The question is at which biaxial strain in the (001) plane the band gap of Ba2ZrTiO6 (Pmm2) reaches 2.251 eV, within 0.006 eV. This is answered by calculations with PBE in GPAW 26.7.0. It should be kept in mind that calculations are possible at 0, +1, +2 and +3 % and at no other settings.

Starting at 0 %, the result is 2.336 eV.

A result that is too high at the edge of the range leaves only one direction open. Accordingly, +1 % was chosen next, giving 2.294 eV.

A straight line through the last two runs reaches the target at about +2.0 %. The nearest available setting is +2 %, which gives 2.253 eV.

This falls within the tolerance, so the search is complete after three runs.